**Selecting among crystals of four elements by their band gap**

The question addressed here is which of 15 crystals of four elements reaches a band gap of 4.1 eV, allowing a deviation of 0.2 eV. Candidates were calculated singly with r2SCAN in GPAW. Before these calculations, all structures were relaxed with PBEsol. The following table gives the previously known mean atomic mass for every candidate.

```
candidate    structure  mean atomic mass (u)
TiRuBi2O6          R-3                 66.29
ZrSi2Ge2C         P3m1                 50.78
AlGaIn4N6           Cm                 53.34
Ca2HfPbO6         I4/m                 56.18
AlGaIn6P8           Pm                 64.59
TaNbCN             R3m                 74.97
CdPbSeS            R3m                107.66
SiGeN2O             Cm                 28.95
SiAsPO7           P2_1                 24.60
Ba3ZrTi2Se9       P4mm                 87.31
In2WMoAs2         C2/m                109.88
CdHgTeS            R3m                118.16
Sc2TiBiO6           R3                 44.28
YAl2GaN4          P3m1                 33.58
KHgAs3O6            R3                 50.95
```

The selection is guided by earlier results for crystals of four elements: in these, a higher mean atomic mass mostly goes with a smaller band gap. The search begins with AlGaIn6P8, which gives 1.2 eV. The next candidate is SiGeN2O, selected for its lower mean atomic mass of 28.95 u, since the previous value was too low. Its result is 4.2 eV. This crystal meets the target within the tolerance and is the one sought.